## The biaxial strain in the (001) plane at which BaPb (Cmcm) reaches a given volume per atom

The task here is to find the biaxial strain in the (001) plane at which the volume per atom of BaPb (Cmcm) comes to 39.4 Å³, within 0.1 Å³. We answer it by calculation with PBEsol in VASP 6.6.1. For this question the available settings are -1.6, -0.8, 0, +0.8 and +1.6 %, and the answer must be drawn from among them.

A first calculation at 0 % yields 40.3 Å³. It helps here to recall that stretching a crystal usually gives it more volume. The value obtained so far is too high, so the next run uses -0.8 %, on the side this indicates, and yields 39.9 Å³. By a linear estimate from the two latest runs the target lies at about -1.80 %, so the next run is made at -1.6 %, the nearest setting available. It gives 39.4 Å³. The run at -1.6 %, giving 39.4 Å³, meets the target of 39.4 Å³. In all, three runs were needed.

The table below lists every run described above, in the order in which it was made.

```json
[
  {"strain (%)": 0, "volume per atom (Å³)": 40.3},
  {"strain (%)": -0.8, "volume per atom (Å³)": 39.9},
  {"strain (%)": -1.6, "volume per atom (Å³)": 39.4}
]
```